**Setting the minimum direct gap of ZnSe (zinc blende) by varying the thickness of a film with (110) faces**

We search for the thickness of a film with (110) faces at which the minimum direct gap of ZnSe (zinc blende) equals 1.78 eV within 0.01 eV, using PBEsol in VASP. Runs can only be done at 6.1, 8.1, 10.1 and 12.2 Å. Nothing in between is available.

A first run at 12.2 Å gives a value of 1.70 eV. Run 1 was at an end of the available range. The value was too low. The search continues on the one remaining side. Setting 10.1 Å gives 1.78 eV. That is close enough to the target of 1.78 eV, so the search stops here after two runs.